Search for Zr2Ni (I4/mcm): at what thickness of a film with (101) faces is the mean nearest-neighbour distance equal to 2.595 Å, within 0.003 Å? Each run is an r2SCAN calculation in the unnamed plane-wave code. Runs are available only at 4, 6, 8 and 10 Å.

First run: 10 Å, giving 2.623 Å.
Since the first value was too high and came from an end setting, the search can only move one way. It moves to 6 Å, which gives 2.593 Å.
This is within the tolerance. The search ends.